Target: a lattice parameter b of 6.2245 Å ± 0.0040 Å for Zn2Sn3O8 (C2/m). The setting varied is pressure, and each run is a PBE+D3(BJ) calculation in CP2K. The available settings are limited to 0, 1.5, 3 and 4.5 GPa.

Starting at 0 GPa, the value obtained is 6.2320 Å.

It is known that pressure usually shortens the lattice parameters. As the value at this point was too high, 1.5 GPa was chosen next and returned 6.2123 Å.

The search closes with no setting found. 0 GPa gives the closest result, 6.2320 Å, and is one of the two neighbouring settings 0 GPa and 1.5 GPa whose results bracket 6.2245 Å. Joining those results with a straight line gives about 0.6 GPa for the target.